Using PBEsol in VASP 6.6.1, the maximum zone-centre phonon frequency without LO shift is calculated for candidates from 10 crystals of three elements in turn until one lies within 20.00 cm⁻¹ of 91.15 cm⁻¹.

Earlier calculations give the mean nearest-neighbour distance for every candidate, as shown in the following table.

<table>
<tr><th>candidate</th><th>mean nearest-neighbour distance (Å)</th></tr>
<tr><td>Pt2BrN (P-4m2)</td><td>2.160</td></tr>
<tr><td>In2AuSb (F-43m)</td><td>3.123</td></tr>
<tr><td>Ga4SbAs3 (I-42m)</td><td>2.476</td></tr>
<tr><td>TiAl2Ag (I-4m2)</td><td>2.748</td></tr>
<tr><td>BeSnSe2 (R-3m)</td><td>2.616</td></tr>
<tr><td>NbCu3S4 (P-43m)</td><td>2.316</td></tr>
<tr><td>B2AsN (R3m)</td><td>1.714</td></tr>
<tr><td>ScGaAs2 (P3m1)</td><td>2.513</td></tr>
<tr><td>Zr2Hf3N5 (I4/mmm)</td><td>2.238</td></tr>
<tr><td>CuAuI2 (R3m)</td><td>2.609</td></tr>
</table>

The candidates are crystals of three elements. For such crystals of three elements, earlier results link a larger mean nearest-neighbour distance with a lower maximum zone-centre phonon frequency without LO shift in most cases. The choice relies on this link. Starting with ScGaAs2, the result is 291.76 cm⁻¹. The result is too high, so the next candidate has a larger mean nearest-neighbour distance: BeSnSe2, at 2.616 Å. It gives 296.03 cm⁻¹. The rule of thumb fails for BeSnSe2, whose result lies further from the target. The mean nearest-neighbour distance is thus not decisive on its own, and further candidates are calculated. To bring the value down, TiAl2Ag is calculated next, with a larger mean nearest-neighbour distance of 2.748 Å. It yields 322.31 cm⁻¹. For TiAl2Ag, the result departs from the rule of thumb and moves away from the target. Factors besides mean nearest-neighbour distance play a role here. The search proceeds. Since the value is above the target, a crystal with a larger mean nearest-neighbour distance is chosen next. This is In2AuSb (3.123 Å), which gives 102.32 cm⁻¹. The value falls inside the tolerance. This is the crystal the search was for.